## A crystal with a given volume per atom among crystals of space group Cmmm

Which of 10 crystals of space group Cmmm has a volume per atom of 21.78 Å³, within 1.00 Å³? The volume per atom is calculated one candidate at a time with PBE in VASP 6.6.1.

Known values of the mean atomic mass for all candidates:

| candidate | mean atomic mass (u) |
|---|---|
| ZrZnN | 56.87 |
| SnPb3S4 | 108.57 |
| GaB8 | 17.36 |
| Ba2CdB2 | 81.74 |
| Nd2ScCl2 | 80.87 |
| HfSiO4 | 45.10 |
| BeB2N | 11.16 |
| SrSi4 | 39.99 |
| Na3TiPb | 64.81 |
| Ge3Te2S | 84.19 |

In earlier results for crystals of space group Cmmm, mean atomic mass and volume per atom mostly rise together. We pick candidates with this in mind.

1. We start with Na3TiPb, which gives 36.91 Å³.
2. Too high. Next is GaB8, whose mean atomic mass is lower at 17.36 u. The result is 10.79 Å³.
3. Drawing a straight line through the last two results gives a mean atomic mass near 37.32 u. Next is SrSi4, with 39.99 u. It gives 21.77 Å³.

This meets the target of 21.78 Å³. The search ends here.